I looked for a band gap of 4.85 eV, within 0.20 eV, among 13 crystals that contain silicon. Each candidate was calculated in turn, using PBEsol in ABINIT 10.8.3. Here is the mean nearest-neighbour distance of each candidate from earlier calculations.

```
candidate,structure,mean nearest-neighbour distance (Å)
VRuSi,half-Heusler,2.45
VMoSi2C4,P3m1,1.90
SiO2,P3_121,1.62
NaSi2N3,Cmc2_1,1.83
SiC,NiAs type,2.03
HfSiSn2O8,Immm,1.91
Si3SnO8,P-4m2,1.63
HfCo2Si2,I4/mmm,2.34
Hf3Si3N8,P-6,1.83
SnSiO4,F-43m,1.66
Si4SnC5,Imm2,1.90
Si3Sn,P3m1,2.42
HfSi5N8,F-43m,1.86
```

The choice follows a trend seen for crystals that contain silicon: where the mean nearest-neighbour distance is larger, the band gap is mostly smaller.

1. The first candidate was HfSiSn2O8. Its band gap came out at 2.04 eV.
2. That falls short. A crystal with a smaller mean nearest-neighbour distance should help, so I ran SiO2, whose mean nearest-neighbour distance is 1.62 Å. It gave 5.78 eV.
3. Drawing a straight line through the last two points gives a mean nearest-neighbour distance of roughly 1.69 Å. SnSiO4, at 1.66 Å, is the nearest one left. It gave 2.92 eV.
4. The result was below the target. So I went to a smaller mean nearest-neighbour distance and chose Si3SnO8 (1.63 Å). That gave 3.54 eV.

I stopped the search after four runs. We were aiming at 4.85 eV, and the crystal did not turn up. From the results and the search rule, its mean nearest-neighbour distance should be between 1.62 Å and 1.63 Å. There is no untried candidate in that range. The nearest result was for SiO2, at 5.78 eV.